For TiWN2 (R-3m), the pressure is sought at which the lattice parameter c equals 14.9885 Å to within 0.0040 Å. The calculations use PBEsol in SIESTA. Runs can be carried out at the following settings only: 0, 1.5, 3 and 6 GPa.

Starting at 0 GPa, the result is 15.0341 Å.

The value obtained is too high. Physically, pressure usually shortens the lattice parameters. The search accordingly proceeds to 3 GPa, with a result of 14.9895 Å. This agrees with the target of 14.9885 Å within the tolerance. The search stops.